# Finding the share of N replaced by P that gives BN (single layer) the electron affinity we want

We run CP2K with PBE on BN (single layer) and change the share of N replaced by P until the electron affinity lands on 1.1 eV, within 0.2 eV. The settings we can actually compute are 0, 33.3, 66.7 and 100 %, and that is the full list.

We begin with 66.7 %, which gives 3.6 eV. That lands above the target. To see which way to go, we run a second time at 33.3 % and get 2.7 eV. Good direction, too short a step. We go further, to 0 %, and get 1.2 eV. That is within the tolerance, so we stop here after three runs.